At which biaxial strain in the (001) plane does the volume per atom of K3AuO (Pm-3m) reach 27.91 Å³, within 0.03 Å³? I answer this with r2SCAN calculations in VASP. I can only run the calculations at -1.5, -1, -0.5 and 0 %, so the answer must be picked from these settings.

Starting at 0 %, I obtain 28.59 Å³. The value so far is too high. Since stretching a crystal usually gives it more volume, I know which side to search on, and I try -1 % next. It gives 28.12 Å³. The linear estimate from the last two runs is about -1.45 %. I use -1.5 %, the nearest available setting, which gives 27.89 Å³. That is within the tolerance, which ends the search.